# Finding a crystal with a specified net spin moment per atom among crystals that contain silicon

Which of 10 crystals that contain silicon has a net spin moment per atom of 0.369 μB, within 0.060 μB? This was determined by calculating the net spin moment per atom of one candidate at a time in VASP with r2SCAN. From earlier calculations, mean nearest-neighbour distance is available for every candidate and is given in the table below.

\begin{tabular}{lr}
\hline
candidate & mean nearest-neighbour distance (Å) \\
\hline
Mn3Si (Fm-3m) & 2.4128 \\
MnCo2Si (Heusler) & 2.4186 \\
MnAg2Si (Heusler) & 2.7550 \\
Co5Ni2Si2Ge2 (P3m1) & 2.3190 \\
AlFe6Si (R-3m) & 2.4281 \\
Ru2Si (P6\_3/mmc) & 2.4802 \\
LuTiSi2O7 (C2/c) & 1.7167 \\
CoSi (CsCl type) & 2.3925 \\
Mn5FeSi2 (Amm2) & 2.5216 \\
CoNi2Pt3Si3 (I-4m2) & 2.3953 \\
\hline
\end{tabular}

Since earlier results for crystals that contain silicon show that a larger net spin moment per atom is mostly found together with a larger mean nearest-neighbour distance, the candidates were chosen accordingly.

The first candidate is MnCo2Si, for which a net spin moment per atom of 1.250 μB is obtained. As the result is above the target, Co5Ni2Si2Ge2 was chosen next for its smaller mean nearest-neighbour distance (2.3190 Å). This gives 0.344 μB. This is therefore the crystal that was being looked for, with the target of 0.369 μB met within tolerance.